Using HSE06@PBE in GPAW 26.7.0, I searched for the biaxial strain in the (001) plane that brings the minimum direct gap of HfWO5 (Pmm2) to 1.319 eV, within 0.030 eV. Before these calculations, the crystal structures were relaxed with r2SCAN. The available settings are -1, 0, +1 and +2 %. No runs are possible between or beyond these values.

My first run was at +2 %. It gave 1.737 eV. The first run, made at the limit of the available settings, produced a value that was too high. All remaining candidates therefore lay on one side of it, and of these I took +1 %, which gave 1.550 eV.

Drawing a straight line through the last two results, I expected the target near -0.2 %. The closest setting I could use was 0 %, which gave 1.331 eV. Since this lies within the tolerance, no further runs were needed. The search took three runs in total.